We sought the strain along [001] under uniaxial stress at which Pb5Te3SeS (I4mm) had a minimum direct gap of 0.50 eV, within 0.01 eV, and answered the question with PBE in VASP 6.6.1. No settings other than -1.6, -0.8, 0, +0.8 and +1.6 % could be used for the runs.

The first run, at +0.8 %, gave 0.62 eV.

The value was too high. Since one run alone did not indicate the direction, a second one followed at 0 %, giving 0.55 eV.

A linear estimate from the last two runs placed the target near -0.57 %. The run was made at the nearest available setting, -0.8 %, and gave 0.50 eV.

This result met the target of 0.50 eV within the tolerance, which ended the search after three runs.